Among 9 films that contain cobalt, I searched for one whose maximum atomic spin moment equals 2.49 μB to within 0.09 μB, using PBE calculations in GPAW 26.7.0, one candidate at a time.

Earlier calculations provide the mean nearest-neighbour distance for each candidate, as listed in the following table.

<table>
<tr><th>candidate</th><th>crystal structure</th><th>film</th><th>mean nearest-neighbour distance (Å)</th></tr>
<tr><td>CoRu4(10-10)</td><td>–</td><td>12 Å, Co at the surface</td><td>2.5959</td></tr>
<tr><td>MnCoP(010)</td><td>Pnma</td><td>6.9 Å</td><td>2.2517</td></tr>
<tr><td>GaCo2Sn(110)</td><td>P4/mmm</td><td>8.6 Å</td><td>2.5248</td></tr>
<tr><td>Ta2CoMo(110)</td><td>Heusler</td><td>4.5 Å</td><td>2.5249</td></tr>
<tr><td>VCo2Sn(110)</td><td>Heusler</td><td>6.4 Å</td><td>2.5093</td></tr>
<tr><td>Fe5Co2(001)</td><td>–</td><td>10 Å, Co at the surface</td><td>2.4187</td></tr>
<tr><td>LiCoAs(100)</td><td>P4/nmm</td><td>5.6 Å</td><td>2.4250</td></tr>
<tr><td>FeCo2(0001)</td><td>CdI2 type</td><td>12.3 Å</td><td>2.4989</td></tr>
<tr><td>FeCoNi2B2(110)</td><td>Fmm2</td><td>5.4 Å</td><td>2.0322</td></tr>
</table>

Earlier results for films that contain cobalt show that those with a larger mean nearest-neighbour distance mostly have a smaller maximum atomic spin moment. I used this to guide the choice of the next candidate.

Starting with VCo2Sn(110), I obtain 0.88 μB. To raise the result, I turned to MnCoP(010), which has a smaller mean nearest-neighbour distance of 2.2517 Å. Its result is 3.22 μB. The value is above the target. Moving to a larger mean nearest-neighbour distance, I calculated Fe5Co2(001), whose mean nearest-neighbour distance is 2.4187 Å, and found 2.53 μB. With this result, the crystal meets the target value 2.49 μB, and no further candidates were needed.